This entry records a search for the share of Ga replaced by Al that brings the lattice parameter c of GaInAsP (I2_12_12_1) to 11.5539 Å, with a tolerance of 0.0030 Å. Each run uses PBEsol in VASP. Results can only be obtained for 0, 25, 50, 75 and 100 %.

The initial calculation, at 0 %, returns 11.5825 Å. A value above the target from the first run, taken at an end of the range, leaves only one direction open. Next in that direction is 50 %, with a result of 11.5617 Å. On a linear estimate from the two latest runs, the target lies near 69 %. The nearest setting is 75 %, giving 11.5477 Å. The search stops here with no setting inside the tolerance. Between the neighbouring settings 50 % and 75 % the result passes 11.5539 Å, and a straight line through the two results reaches it at roughly 64 %. The closest actual result is that of 75 %, 11.5477 Å.